## Tuning the uniaxial stress of Zn3HgTeS3 (Cm) by strain along [001] under uniaxial stress

The question addressed here is what strain along [001] under uniaxial stress gives Zn3HgTeS3 (Cm) a uniaxial stress of 0.73 GPa, allowing a deviation of 0.07 GPa. It is answered by calculations with MACE-MPA-0 in MACE. Calculations are available only at -1.5, -0.75, +0.75 and +1.5 %.

The search begins at -1.5 %, where the result is -0.74 GPa. The result up to this point is too low. Given that more stretching needs more tensile stress, the setting -0.75 % is taken next, and it gives -0.37 GPa.

A straight line through the last two runs reaches the target at about +1.48 %. The nearest available setting, +1.5 %, gives 0.69 GPa. This value meets the target within the tolerance, and the search is therefore complete.